# Finding the pressure that gives Te2C (Pa-3) a chosen band gap

At which pressure does the band gap of Te2C (Pa-3) reach 0.812 eV, within 0.050 eV? Calculations with rSCAN in GPAW answer this. The structures were relaxed with r2SCAN+D3(BJ) before these calculations. Runs are possible only at 0, 1.5, 3 and 6 GPa.

At 6 GPa, the first calculation gives 0.364 eV. The first run used an end setting. Its result is too low. So the remaining candidates all lie on one side. The run at 1.5 GPa comes next. It yields 1.071 eV. Joined by a straight line, the last two runs reach the target at about 3.1 GPa. So the next run is at 3 GPa, the nearest setting available. It gives 0.795 eV. This meets the target of 0.812 eV. The search took three runs.